This section determines, by PBEsol calculations in the unnamed plane-wave code, the isotropic strain that brings the volume per atom of BeS (zinc blende) to 13.14 Å³ within 0.10 Å³. Calculations are available only at the following settings: -2.5, 0, +1.5 and +2 %.

At 0 % the calculation yields 14.16 Å³. The current result is too high, and a stretched lattice has more volume per atom. The search therefore moves to -2.5 %. Result: 13.12 Å³.

The tolerance is met, and no further runs are needed. The search took two runs. By interpolation, the setting for exactly 13.14 Å³ is about -2.452 %.